# The pressure at which FeCo9 (Amm2) reaches a target lattice parameter b

At which pressure does the lattice parameter b of FeCo9 (Amm2) come to 2.486 Å, within 0.001 Å? We determine this with PBE in the unnamed code. The available settings are 0, 1.5, 3 and 6 GPa, and no others.

The first run, at 0 GPa, gives 2.497 Å. So far the result is too high, and pressure usually shortens the lattice parameters. The search therefore continues with 3 GPa and obtains 2.486 Å. The value falls within the tolerance, and the search concludes here.